At which thickness of a film with (110) faces does the band gap of CdO (zinc blende) come to 0.682 eV, within 0.040 eV? We determine this with PBE in GPAW 26.7.0. Calculations are possible at 3.6, 7.3, 10.9 and 14.6 Å and at no intermediate or further settings.

The first run, at 14.6 Å, gives 0.356 eV. A first result below the target at the outermost setting leaves only one direction open. The search therefore turns to 10.9 Å and finds 0.472 eV. We move further in the same direction, to 3.6 Å, since the last step falls short. This yields 1.060 eV. The runs at 3.6 Å and 10.9 Å enclose the target. A run at 7.3 Å, between them, yields 0.659 eV. The value falls within the tolerance, and the search concludes here.